In this exercise, the density of 13 crystals that contain arsenic is calculated candidate by candidate with LDA in the unnamed plane-wave code, until one is found at 8.5 g/cm³ within 0.2 g/cm³.

For all candidates, the mean atomic mass is known in advance. The values are as follows.

```
candidate       structure  mean atomic mass (u)
Al3As2P              P3m1                    44
GaAsTeSe2             R3m                    86
Ga5AsP2N2             R3m                    51
Ga2In2As3F3            R3                    65
Ga2AsP               Ima2                    61
Hg2AsI                R3m                   151
AlAs          zinc blende                    51
Ga3InAs4            P-43m                    78
SrNiWAs2            I-4m2                    96
GaInAs2              P3m1                    84
MgBe2As2            P-3m1                    38
Al4Ga2As3P2N           Cm                    46
NbAsO4               Cmmm                    39
```

The choice is guided by a tendency seen in earlier results for crystals that contain arsenic: a higher mean atomic mass mostly goes with a higher density. For NbAsO4, the first candidate, the density is found to be 5.5 g/cm³. The result falls short of the target. We therefore turn to SrNiWAs2, whose mean atomic mass is higher at 96 u, and obtain 8.4 g/cm³. This meets the requirement, and the search is complete after two runs.